The question here is at which share of C replaced by Ga the distance to the site's neighbours of SiC2 (P3m1) reaches 1.5207 Å, within 0.0300 Å, and calculations with r2SCAN in the unnamed code are used to answer it. Only the settings 0, 2.78, 6.25 and 25 % are open to calculation, which means that the value in question has to be located within this fixed set.

A first calculation at 2.78 % yields 1.8308 Å. As the result is too high and one run is not enough to tell the direction, we try 0 % next, which gives 1.5404 Å. That is close enough to 1.5207 Å, so no further run is needed.